**Search among crystals of space group P-6m2 for a target density of states at the Fermi level**

The question is which of 12 crystals of space group P-6m2 has a density of states at the Fermi level of 0.831 states/eV per atom, within 0.030 states/eV per atom. The density of states at the Fermi level is calculated for one candidate at a time with PBE in Quantum ESPRESSO.

The mean nearest-neighbour distance of each candidate, known from earlier calculations, is listed in the table below.

| candidate | mean nearest-neighbour distance (Å) |
|---|---|
| GaInCu2Pd2 | 2.577 |
| Sc2Zn2P2C | 2.258 |
| LaAgO2 | 2.405 |
| GaInNi2Cu2 | 2.473 |
| LaAuO2 | 2.400 |
| Sc2Cd2P2C | 2.425 |
| ZrHfCN | 2.289 |
| NbVN2 | 2.130 |
| Sc2Pb2P2C | 2.413 |
| Mn3Cu3Sn2 | 2.638 |
| Fe3Cu3Sn2 | 2.581 |
| V3Cu3Sn2 | 2.575 |

The candidates were chosen with the help of a trend seen in earlier results for crystals of space group P-6m2: where the mean nearest-neighbour distance is larger, the density of states at the Fermi level is mostly higher as well.

1. ZrHfCN is calculated first, and its density of states at the Fermi level comes out as 0.252 states/eV per atom.
2. With the result below the target, Mn3Cu3Sn2 is calculated next, as its mean nearest-neighbour distance of 2.638 Å is larger. This yields 0.827 states/eV per atom.

This crystal matches the target of 0.831 states/eV per atom within the tolerance and is taken as the result of the search.